### Screening crystals that contain tin by their minimum direct gap

We want a crystal with a minimum direct gap of 0.984 eV, give or take 0.100 eV, from a set of 12 crystals that contain tin. Each candidate gets its own PBEsol calculation in GPAW. We have the volume per atom for all candidates from earlier calculations. They are listed here.

| candidate | structure | volume per atom (Å³) |
|---|---|---|
| SnSe2 | Fd-3m | 26.3 |
| BaSnB2O6 | R-3 | 12.9 |
| CdSnF6 | R-3 | 15.2 |
| Zr2NiPtSn2 | R3m | 19.9 |
| HfSnPb2O6 | R3m | 14.0 |
| NbSn2SbO6 | Amm2 | 16.4 |
| ZnHgSnSe2S2 | C2 | 25.2 |
| Y2SnPbO6 | R32 | 14.9 |
| ScTaSn2O6 | Fm-3m | 13.2 |
| Hf2Sn2SeS7 | Cm | 23.1 |
| SiGeSn2O8 | I-4 | 10.1 |
| SiSn | P-3m1 | 26.4 |

Among crystals that contain tin, a larger volume per atom has mostly gone with a smaller minimum direct gap in earlier results. That guides the choice here.

First up is NbSn2SbO6, with a minimum direct gap of 1.268 eV. That is above the target. A crystal with a larger volume per atom should help, so Zr2NiPtSn2 (19.9 Å³) is next, giving 1.038 eV. This crystal meets the target, and we stop.